I looked for a crystal among 13 crystals that contain carbon with an elastic constant C33 of 260.62 GPa, give or take 30.00 GPa. Each candidate was calculated in turn with PBEsol in VASP.

The table below gives the volume per atom of each candidate, taken from earlier calculations.

```
candidate  structure  volume per atom (Å³)
Si2SnC3         P3m1                  12.1
TaSi3C4         P3m1                  11.3
VInC2            R3m                  13.6
Zr3CN2         P-3m1                  12.1
VMoC             R3m                  11.5
Li2Mg2CO         R3m                  11.3
Ti2MoCN2      I4/mmm                   9.6
TiTa2W2C5     I4/mmm                  10.5
TiNb2CN2       P-6m2                  10.5
Si2SnC         I-42d                  16.7
W3Mo2C5        P-6m2                  10.3
Ta4NbC5        P-6m2                  11.3
NbAlC2        P4/mmm                  10.4
```

Earlier results for crystals that contain carbon show that those with a larger volume per atom mostly have a lower elastic constant C33. I used this to guide the choice. The search starts at Ti2MoCN2, whose elastic constant C33 is 623.87 GPa. That is too high, so next is a crystal with a larger volume per atom: Si2SnC3, with 12.1 Å³. It gives 448.74 GPa. To bring the value down I chose VInC2, with a larger volume per atom (13.6 Å³). It gives 248.08 GPa. This is the crystal I was looking for, so the search ends here.